Aim: to find which of 10 point defects in crystals that contain cobalt has a substitution energy of 0.4 eV, within 0.1 eV. The substitution energy is calculated with PET-MAD-S 1.6 in UPET 0.3.1, one candidate at a time.

Earlier calculations give the following values of change in volume per atom for the candidates.

| candidate | crystal structure | defect | change in volume (%) |
|---|---|---|---|
| Co3NiSi3Ge | R3 | Ga-doped, cell of 32 atoms | −0.066 |
| Hf4Co7Ge6 | Im-3m | Ti-doped, cell of 34 atoms | −0.890 |
| CoSi2 | fluorite | Ge-doped, cell of 24 atoms | 0.964 |
| Al3Co | Cu3Au type | Ga-doped, cell of 32 atoms | −0.007 |
| CoSi | P2_13 | Ge-doped, cell of 32 atoms | 0.822 |
| AlCo2Si2 | P-3m1 | In-doped, cell of 45 atoms | 1.899 |
| AlCo | CsCl type | Si-doped, cell of 32 atoms | −0.587 |
| TiCoNiSi6 | P3m1 | Cu-doped, cell of 36 atoms | 0.357 |
| TaCo6Mo | P4/mmm | W-doped, cell of 32 atoms | −0.487 |
| Al6CoNiCu2 | P3m1 | Li-doped, cell of 30 atoms | 0.798 |

The choice is guided by earlier results for point defects in crystals that contain cobalt: in most of them, a larger change in volume per atom is accompanied by a higher substitution energy.

The search starts with In-doped AlCo2Si2, which gives 1.7 eV.

Above target. Next: Cu-doped TiCoNiSi6, smaller change in volume per atom (0.357 %). Result: 0.8 eV.

A straight line through the last two results puts the target at a change in volume per atom of about −0.328 %. Of the remaining candidates, W-doped TaCo6Mo (−0.487 %) comes nearest, and it gives 0.8 eV.

Since the value lies above the target, Ti-doped Hf4Co7Ge6 is chosen for its smaller change in volume per atom of −0.890 %. Its result is 0.3 eV.

This crystal meets the target of 0.4 eV, which concludes the search after four runs.